It is to be determined at which biaxial strain in the (001) plane the volume per atom of GaP (zinc blende) is 19.9 Å³, with a tolerance of 0.1 Å³. LDA calculations in ABINIT 10.8.3 are used for this. Calculations can be carried out only at the following settings: -2.4, -1.2, 0, +1.2 and +2.4 %.

A first run was made at 0 %, giving 19.5 Å³.

It is known that stretching a crystal usually gives it more volume. As the current value is too low, +1.2 % is chosen for the next run, and a value of 19.8 Å³ is obtained.

The value is accepted, since it falls within the tolerance of the target. The search ends after two runs.